Using VASP with PBE, we determined which pressure brings the lattice parameter a of KZr2BiO6 (Pmm2) to 4.1433 Å, allowing a deviation of 0.0050 Å. Runs are available at 0, 2.5, 5 and 10 GPa and at no other settings.

The first run, at 5 GPa, gives 4.0917 Å. Because pressure usually shortens the lattice parameters, a result that is too low points towards 2.5 GPa. The calculation at that setting gives 4.1172 Å. From the last two runs, a linear estimate puts the target at approximately −0.1 GPa. At 0 GPa, the closest available setting, the value is 4.1438 Å. With the target of 4.1433 Å now matched within the tolerance, the search ends after three runs.